### Crystals that contain gallium selected by their minimum direct gap

One by one, 12 crystals that contain gallium are calculated with HSE06@PBE in GPAW, with the goal of finding a minimum direct gap of 6.914 eV within 0.200 eV. The crystal structures entering these calculations had been relaxed with PBE in a prior step. The table below lists the mean atomic mass of each candidate, which is already known.

| candidate | structure | mean atomic mass (u) |
|---|---|---|
| AlGa2In3N6 | P3m1 | 49.6 |
| GaN | NiAs type | 41.9 |
| BaLiGaF6 | P-31c | 36.4 |
| GaN | zinc blende | 41.9 |
| AlGa3As2P2 | Pm | 56.0 |
| MgGa2O4 | Imma | 32.5 |
| KGaF4 | I4/mcm | 30.8 |
| GaAlN2 | Pmc2_1 | 31.2 |
| GaTlTeSe | P4/mbm | 120.2 |
| GaInN2 | I-42d | 53.1 |
| Ga2TeS2 | I4_1md | 66.2 |
| Ga3In2P5 | Cm | 59.4 |

Within crystals that contain gallium, earlier results link a higher mean atomic mass to a smaller minimum direct gap in most cases, which offers a guide for the search.

A first calculation on AlGa2In3N6 yields 1.251 eV.

That falls short of the target, which points to a lower mean atomic mass. The next candidate is KGaF4 (30.8 u), and it yields 6.928 eV.

This crystal is therefore the one being looked for, and the search stops.